On the strain along [001] under uniaxial stress required for a given uniaxial stress of MgAl4CuO8 (F-43m)

For MgAl4CuO8 (F-43m), the strain along [001] under uniaxial stress is sought at which the uniaxial stress comes to -1.1 GPa, within 0.2 GPa. Each run is a calculation with PBEsol in VASP. The set of settings at which calculations were possible is limited to -2, -1, +1 and +2 %.

Calculated at +1 %, the value is 1.1 GPa.

At this stage the result is too high. It is known that more stretching needs more tensile stress, and the search therefore moves to -2 %. This setting gives -1.8 GPa.

A linear estimate from the last two runs places the target near -1.3 %. The closest setting that can be used is -1 %, and there the value is -1.0 GPa.

The target is thus reached within the tolerance, and the search ends here.

A summary of all runs, in the sequence in which they were made, is provided below.

| strain (%) | uniaxial stress (GPa) |
|---|---|
| 1 | 1.1 |
| -2 | -1.8 |
| -1 | -1.0 |